The mean nearest-neighbour distance of GaAs (zinc blende) is to be brought to 2.434 Å, within 0.001 Å, by varying the strain along [110] under uniaxial stress. Each run is an LDA calculation in SIESTA 5.4.2. Runs are possible only at the following settings: -2.4, -1.2, 0, +1.2 and +2.4 %.

A first run at 0 % yields 2.443 Å.

So far the value is too high, and stretching a crystal usually moves its atoms apart. Hence the next run uses -2.4 %. Result: 2.425 Å.

Drawing a straight line through the last two results puts the target near -1.2 %. The run at -1.2 %, the nearest setting, gives 2.434 Å.

The run at -1.2 % gives 2.434 Å and meets the target. In all, three runs were needed.